### Finding the biaxial strain in the (100) plane at which Ba2TiSnO6 (Pmm2) reaches a given minimum direct gap

At what biaxial strain in the (100) plane does the minimum direct gap of Ba2TiSnO6 (Pmm2) reach 2.330 eV, to within 0.030 eV? We answer this with calculations using PBE in VASP 6.6.1. Runs are available only at -2.4, -1.2, 0, +1.2 and +2.4 %, and no intermediate settings may be used.

The first run, at -2.4 %, gives 2.453 eV.

The first run sat at the very edge of the available settings, and its value came out too high. That leaves only one direction in which to move, so the next run uses 0 %. The result is 2.173 eV.

A linear estimate from the last two points puts the target at roughly -1.3 %, so the next run is at -1.2 %, the nearest setting we can use. It yields 2.312 eV.

Since this is close enough to the target of 2.330 eV, no further runs are needed.